Sought here is the thickness of a hydrogen-capped film with (001) faces at which Ge (diamond) attains an electron affinity of 4.31 eV, within 0.03 eV, as calculated with LDA in VASP 6.6.1. Before these calculations, all structures had been relaxed with PBE. Only the following settings are available for the runs: 4.3, 7.2, 10.1 and 13 Å.

Starting at 10.1 Å, the calculation yields 4.19 eV.

Too low so far. A single run cannot show the direction, so the next run is at 13 Å, which gives 4.33 eV.

With this, the search is complete after two runs.